What we set out to find was the biaxial strain in the (010) plane that brought the volume per atom of RbYAl8 (C2/m) to 22.078 Å³ within 0.020 Å³, using PET-OMat-S calculations in UPET 0.3.1. Only the settings 0, +0.5, +1 and +1.5 % are admissible for the calculations.

Our first try was at 0 %, which came out at 21.952 Å³. Since stretching a crystal usually gives it more volume, and our value was too low, we went to +1 % next. It came out at 22.198 Å³. A straight line through the last two runs reached the target at about +0.51 %. The nearest setting available was +0.5 %, and it gave 22.075 Å³. That landed within the tolerance, which ended the search.